Screening crystals that contain cadmium by minimum direct gap

Among 15 crystals that contain cadmium, which one reaches a minimum direct gap of 4.5 eV, within 0.1 eV? Calculations with revPBE in FLEUR MaX-R8.1 go through them one at a time. Before these calculations, the crystal structures were relaxed with PBEsol. Already known for all candidates is the mean atomic mass, listed below.

```
candidate,structure,mean atomic mass (u)
Cd3HgSe4,Cm,106.71
CdS,zinc blende,72.23
CdS,NiAs type,72.23
GaInCdO4,R3m,51.56
SrCdAsI,Pmm2,100.46
Cd2SnPb2S5,R3m,91.82
Na6CdCl8,Fm-3m,35.60
Na6CdI8,Fm-3m,84.37
ZnCdSe2,R3m,83.93
CdPbO2,P2_1/m,87.90
Cd3HgTe4,Cm,131.03
ZnCdTe2,P3m1,108.25
ZnCdTe2,R3m,108.25
Cd4Te2SeS,P3m1,101.98
CdCl2,Pnnm,61.10
```

Among crystals that contain cadmium, a higher mean atomic mass has mostly gone with a smaller minimum direct gap in earlier results. That is used here to pick candidates. We start with Cd3HgSe4. Its minimum direct gap comes out at 0.3 eV. Too low, so the next pick has a lower mean atomic mass. That is Na6CdCl8, at 35.60 u, and it comes out at 4.5 eV. That matches 4.5 eV closely enough, so this crystal is the one.